We are looking for a crystal with an electron affinity of 3.39 eV, within 0.03 eV, among 8 sheets that contain antimony. The electron affinity of each candidate is calculated with r2SCAN+D4 in VASP 6.6.1, one by one. The structures themselves were not relaxed in these calculations. That step had been done earlier with r2SCAN+D3(BJ).

The table below collects the band gap of each candidate, taken from earlier calculations.

| candidate | form | band gap (eV) |
|---|---|---|
| BiSbTe3 | 2 layers | 0.73 |
| BiSbTeSe2 | single layer | 1.14 |
| Sb2Se3 | 2 layers | 0.49 |
| BiSb5Te9 | single layer | 0.93 |
| BiSbTe2Se | 2 layers | 0.72 |
| InSbS | single layer | 2.16 |
| Sb4Te3Se3 | 2 layers | 0.54 |
| SbBr3 | 4 layers | 2.94 |

The choice is guided by a pattern seen earlier in sheets that contain antimony. Those whose band gap is larger mostly have a smaller electron affinity.

We start with BiSbTe3, which comes out at 4.32 eV.

That is too high, so the next pick has a larger band gap: InSbS, at 2.16 eV. It gives 3.39 eV.

So this is the crystal we set out to find, and it took two runs to get there.